## Screening cadmium-doped crystals by change in volume per atom

Calculations with PET-OMat-S in UPET are used, one candidate at a time, to find which of 15 cadmium-doped crystals reaches a change in volume per atom of 1.8 %, allowing 0.2 %.

Values of the distance to the site's neighbours from earlier calculations are available for all candidates and are shown below.

| candidate | crystal structure | defect | mean distance to neighbours (Å) |
|---|---|---|---|
| MgAl2O4 | Cmcm | Cd-doped, cell of 70 atoms | 2.224 |
| Sc2Si2O7 | Fd-3m | Cd-doped, cell of 44 atoms | 2.165 |
| AlGaIn3Sb5 | Cm | Cd-doped, cell of 30 atoms | 2.832 |
| CuCSN | P6_3mc | Cd-doped, cell of 32 atoms | 2.150 |
| ZnAl4Cu | I422 | Cd-doped, cell of 24 atoms | 2.770 |
| SiC | P6_3mc | Cd-doped, cell of 48 atoms | 2.174 |
| La2ScAlO6 | R-3 | Cd-doped, cell of 40 atoms | 2.213 |
| NbAl10W | P312 | Cd-doped, cell of 48 atoms | 2.874 |
| GaIn2Sb3 | P3m1 | Cd-doped, cell of 24 atoms | 2.813 |
| NiPd5 | P-3m1 | Cd-doped, cell of 24 atoms | 2.811 |
| K2NaCl3 | P-3m1 | Cd-doped, cell of 24 atoms | 3.047 |
| SnSe | rock salt | Cd-doped, cell of 32 atoms | 2.962 |
| Al3As2P | Cm | Cd-doped, cell of 36 atoms | 2.595 |
| Bi | R-3m | Cd-doped, cell of 32 atoms | 3.350 |
| Li2S | antifluorite | Cd-doped, cell of 48 atoms | 2.547 |

Earlier results for cadmium-doped crystals point to a tendency for the change in volume per atom to be smaller when the distance to the site's neighbours is larger, and the search makes use of this.

The first candidate is Cd-doped GaIn2Sb3, with a calculated change in volume per atom of -0.5 %. To bring the result up, a crystal with a smaller distance to the site's neighbours is needed, and Cd-doped MgAl2O4, with a distance to the site's neighbours of 2.224 Å, gives 2.5 %. To bring the result down, a crystal with a larger distance to the site's neighbours is needed, and Cd-doped Li2S, with a distance to the site's neighbours of 2.547 Å, gives 1.8 %. This result lies within the tolerance, and the crystal is the one sought.